# Matching a target work function among films with (110) faces

The task is to find, among 13 films with (110) faces, one with a work function of 3.816 eV ± 0.070 eV. Candidates are calculated one by one with PBE in CP2K.

The table below gives the mean nearest-neighbour distance of each candidate, taken from earlier calculations.

```
candidate     crystal structure                    film  mean nearest-neighbour distance (Å)
ZnNi(110)                P4/mmm                   9.6 Å                               2.4938
TaW3(110)                 Fm-3m                   9.0 Å                               2.7027
HfN(110)              rock salt                   4.8 Å                               2.2089
TiV2W(110)              Heusler                   6.5 Å                               2.5987
Ti2N(110)              I4_1/amd                   5.8 Å                               1.9898
YInN2(110)               P4/mmm                   4.8 Å                               2.3005
TaNbMo2(110)            Heusler                   4.5 Å                               2.6531
TaC(110)                      –  9 Å, Ta at the surface                               2.1606
NiSi(110)                  Pmmn                   8.9 Å                               2.3179
HfTa2C3(110)                  –  9 Å, Hf at the surface                               2.1776
HfTiN2(110)              P4/mmm                   8.7 Å                               2.1020
TaNbC2(110)              P4/mmm                   6.7 Å                               2.1612
Al4Ni(110)                 I4/m                   8.6 Å                               2.4741
```

Earlier results on films with (110) faces give a trend. Where the mean nearest-neighbour distance is larger, the work function is mostly larger. The choice of candidate follows it.

1. The first calculation, for HfTa2C3(110), gives 3.261 eV.
2. Since this falls short of the target, the search moves to a larger mean nearest-neighbour distance. NiSi(110) has 2.3179 Å and gives 4.817 eV.
3. Joining the last two results with a straight line gives a target mean nearest-neighbour distance of about 2.2276 Å. Next is HfN(110), the closest left at 2.2089 Å. It gives 3.633 eV.
4. The result is below the target, so a crystal with a larger mean nearest-neighbour distance comes next. This is YInN2(110), with 2.3005 Å. Its result is 3.647 eV.

After four runs, the search stops here. The wanted crystal should have a mean nearest-neighbour distance from 2.3005 Å to 2.3179 Å. This follows from the results so far and the search rule. No remaining candidate lies in that window. The closest result was for YInN2(110), with 3.647 eV.